The question here is at which biaxial strain in the (0001) plane the mean nearest-neighbour distance of Ge (P6_3/mmc) reaches 2.3852 Å, within 0.0040 Å. I answered it with rSCAN calculations in VASP 6.6.1. Only a fixed set of settings could be run, namely -4.5, -3, -1.5 and 0 %.

The starting point was 0 %, where the value came out as 2.4576 Å. It is known that stretching a crystal usually moves its atoms apart. Because the current value was too high, this pointed to −3 % as the next setting, and the run there gave 2.4093 Å.

A straight line through the last two runs reaches the target at about −4.5 %. The nearest available setting is −4.5 %, and it gave 2.3861 Å. This falls within the tolerance, and the search was complete.